We want to find the biaxial strain in the (0001) plane at which the volume per atom of Ni2Pd (CdI2 type) reaches 12.61 Å³, within 0.02 Å³. To answer this, we run calculations with PET-OMat-S in UPET 0.3.1. Only the settings -0.75, 0, +0.75 and +1.5 % are open to us for calculations.

We start at 0 % and obtain 12.49 Å³.
So far the result is too low. We know that stretching a crystal usually gives it more volume. This points to +0.75 %, which yields 12.62 Å³.
This lies within the tolerance of the target, so the search ends after two runs.
Interpolation between the runs places the exact value of 12.61 Å³ at about +0.692 %.